We look for the biaxial strain in the (110) plane that brings the in-plane stress of C (diamond) to −43.9 GPa, to within 4.0 GPa, with PBEsol calculations run in the unnamed code. Only -3, -1.5, +1.5 and +3 % are available as settings for the runs.

At −1.5 %, the first result is −19.9 GPa.

The value so far is too high. Since more stretching needs more tensile stress, the next setting is −3 %, which gives −42.2 GPa. The result is close enough to −43.9 GPa, and the search ends here.